Locating a target band gap among crystals that contain bismuth

Among 8 crystals that contain bismuth, the search is for one with a band gap of 1.31 eV within 0.05 eV, using r2SCAN calculations in the unnamed plane-wave code, one candidate at a time. Listed below is the mean nearest-neighbour distance of every candidate, as obtained in earlier calculations.

| candidate | structure | mean nearest-neighbour distance (Å) |
|---|---|---|
| AuBiS2 | P-6m2 | 2.41 |
| Ni3CuBi2 | P-6m2 | 2.64 |
| Pt4Bi7Sb | R3 | 2.76 |
| Ba3Sr3GaBiO2 | P-4m2 | 2.82 |
| ScBiSeO2 | Cmcm | 2.33 |
| CuBiO2 | P4mm | 2.11 |
| Ca2NbBiO6 | Amm2 | 2.00 |
| Al2BiAs | P-4m2 | 2.56 |

Earlier results for crystals that contain bismuth show that those with a larger mean nearest-neighbour distance mostly have a smaller band gap, and this guides the choice. Starting with Ni3CuBi2, the calculation gives 0.00 eV. With the result too low, ScBiSeO2 is chosen for its smaller mean nearest-neighbour distance of 2.33 Å. It yields 1.33 eV. With this result, the crystal sought has been found.